Calculations with PBEsol in VASP were performed for one candidate at a time, in order to identify among 13 films with (010) faces one whose minimum direct gap is 2.806 eV, within 0.100 eV. The mean nearest-neighbour distance of each candidate, as known from earlier calculations, is listed in the following table.

```json
[
  {"candidate": "Mg2SnO4(010)", "crystal structure": "Pbam", "film": "4.9 Å", "mean nearest-neighbour distance (Å)": 1.915},
  {"candidate": "Pb5Te3Se2(010)", "crystal structure": "C2/m", "film": "6.3 Å", "mean nearest-neighbour distance (Å)": 2.897},
  {"candidate": "GeSnO4(010)", "crystal structure": "Cmmm", "film": "13.1 Å", "mean nearest-neighbour distance (Å)": 1.933},
  {"candidate": "SrSnO2(010)", "crystal structure": "P2_1/m", "film": "6.6 Å", "mean nearest-neighbour distance (Å)": 2.134},
  {"candidate": "SiGeO4(010)", "crystal structure": "Pmn2_1", "film": "8.7 Å", "mean nearest-neighbour distance (Å)": 1.790},
  {"candidate": "TiO2(010)", "crystal structure": "Pbca", "film": "4.6 Å", "mean nearest-neighbour distance (Å)": 1.824},
  {"candidate": "YSc2InN4(010)", "crystal structure": "C2/m", "film": "8.2 Å", "mean nearest-neighbour distance (Å)": 2.151},
  {"candidate": "BaSn2PbS4(010)", "crystal structure": "C2/m", "film": "8.4 Å", "mean nearest-neighbour distance (Å)": 2.680},
  {"candidate": "Ga4InAs2P3(010)", "crystal structure": "Cm", "film": "4.0 Å", "mean nearest-neighbour distance (Å)": 2.337},
  {"candidate": "Al2GaAs2P(010)", "crystal structure": "Imm2", "film": "17.8 Å", "mean nearest-neighbour distance (Å)": 2.393},
  {"candidate": "Cu2BrCl(010)", "crystal structure": "Pmc2_1", "film": "19.8 Å", "mean nearest-neighbour distance (Å)": 2.310},
  {"candidate": "AlIn2SbAs2(010)", "crystal structure": "Imm2", "film": "4.3 Å", "mean nearest-neighbour distance (Å)": 2.562},
  {"candidate": "Li3AlGa2O6(010)", "crystal structure": "C2/m", "film": "13.0 Å", "mean nearest-neighbour distance (Å)": 1.949}
]
```

The selection was guided by earlier results for films with (010) faces, in which a larger mean nearest-neighbour distance is mostly accompanied by a smaller minimum direct gap.

The first candidate is YSc2InN4(010), whose minimum direct gap was calculated as 0.762 eV. Too low a result led to the choice of a crystal with a smaller mean nearest-neighbour distance, namely SiGeO4(010) (1.790 Å), which yielded 3.202 eV. By a linear estimate from the two latest results, the target corresponds to a mean nearest-neighbour distance of about 1.849 Å. The closest remaining candidate, TiO2(010) at 1.824 Å, yielded 3.429 eV. Contrary to expectation, the result for TiO2(010) lies further from the target, so the mean nearest-neighbour distance alone is not decisive. Further candidates were then calculated. A crystal with a larger mean nearest-neighbour distance was needed after this high value, and Li3AlGa2O6(010), at 1.949 Å, was calculated, giving 2.790 eV. This crystal was therefore identified as the one sought, after four runs.